The aim is to find the pressure that brings the minimum optical phonon frequency of IrSn2 (fluorite) to 97.9 cm⁻¹, within 0.6 cm⁻¹. We answer this with SevenNet-l3i5 in SevenNet. The available settings are limited to 0, 1, 2 and 4 GPa.

Our starting point is 0 GPa, with a result of 91.8 cm⁻¹. Because the first run already sits at the end of the available range and its result is too low, the search continues on the one remaining side with 1 GPa, which yields 95.0 cm⁻¹.

A straight line through the last two runs reaches the target at about 1.9 GPa. The nearest available setting is 2 GPa, which gives 98.2 cm⁻¹. This satisfies the tolerance, and the search concludes.